## FeNi (R-3m): finding the biaxial strain in the (0001) plane that gives the wanted maximum atomic spin moment

The task: find the biaxial strain in the (0001) plane at which FeNi (R-3m) has a maximum atomic spin moment of 2.43 μB, within 0.01 μB. We use PBEsol in VASP 6.6.1 for each run. Keep the available settings in mind. They are 0, +0.5, +1 and +1.5 %, and nothing in between.

The first run, at 0 %, gives 2.38 μB. The first run sat at one end of the settings, and the value was too low. There is nowhere to go but the other way. So the next run uses +0.5 %, which gives 2.40 μB. The last step helped but did not reach the target. We go further, to +1 %. It gives 2.43 μB. The search ends here, after three runs, since this result meets the target within the tolerance.

All the runs above are gathered in the next table. The order is the order in which they were run.

\begin{tabular}{lr}
\hline
strain (\%) & max. spin moment of an atom (μB) \\
\hline
0 & 2.38 \\
0.5 & 2.40 \\
1 & 2.43 \\
\hline
\end{tabular}